Using tblite and GFN1-xTB, we look for the biaxial strain in the (11-20) plane at which the calculated density of Al2Ga3InAs6 (P3m1) equals 4.913 g/cm³, allowing a deviation of 0.006 g/cm³. For this task, the runs have been set up at -1, -0.5, 0, +0.5 and +1 % and at no other settings.

A first run at +1 % gives a value of 4.823 g/cm³. Since the value is too low and stretching a crystal usually lowers its density, there is no need to test settings on the other side. The next run, at +0.5 %, produces 4.853 g/cm³. Fitting a straight line through the last two runs, we expect the target at about -0.50 %, so the next run is at -0.5 %, the nearest possible setting. It gives 4.915 g/cm³. The result is within the accepted tolerance, so we can stop.